### A target maximum zone-centre phonon frequency without LO shift among crystals that contain magnesium

We look for a maximum zone-centre phonon frequency without LO shift of 822.99 cm⁻¹, within 20.00 cm⁻¹, among 13 crystals that contain magnesium. The candidates are calculated one after the other with PBEsol, run in VASP.

We start from what is known. The following table lists the mean atomic mass of each candidate.

| candidate | structure | mean atomic mass (u) |
|---|---|---|
| Mg2Cd2TeS3 | R3m | 62.15 |
| MgNi3B | Pm-3m | 42.24 |
| MgZr | CsCl type | 57.76 |
| MgGa2GeN4 | Pmm2 | 36.55 |
| Mg2SiGeO6 | Cc | 24.53 |
| MgGePN | P3m1 | 35.48 |
| MgScTe2I | I-4m2 | 90.27 |
| MgZnCu2 | Heusler | 54.19 |
| SrMgTi2O6 | I-42m | 30.37 |
| MgSiO3 | R32 | 20.08 |
| MgGe2SeS2 | I4/mmm | 52.11 |
| MgTa | CsCl type | 102.63 |
| Mg2Zn2Te3S | Cm | 74.28 |

Earlier results for crystals that contain magnesium show that those with a higher mean atomic mass mostly have a lower maximum zone-centre phonon frequency without LO shift. We use this to guide the choice. We start the search with MgGe2SeS2 and obtain 227.16 cm⁻¹. That is too low, so next we pick a crystal with a lower mean atomic mass: MgSiO3, at 20.08 u. It gives 816.51 cm⁻¹. That is close enough to 822.99 cm⁻¹, and the search ends with this crystal.